Target: a volume per atom of 18.14 Å³ for Na4AgBr2F3 (Immm), to within 0.02 Å³. Variable: strain along [010] under uniaxial stress. Calculations: PBEsol, the unnamed code. Calculations are available only at -2, -1, 0, +1 and +2 %.

At 0 %, the calculation yields 18.24 Å³. The result is too high. The next setting, −2 %, was taken on the side indicated by the fact that stretching a crystal usually gives it more volume. It gave 18.03 Å³.

A straight line through the last two runs reaches the target at about −1.0 %. The nearest available setting is −1 %, which gives 18.13 Å³. This satisfies the tolerance for the target value 18.14 Å³, and the search ends after three runs.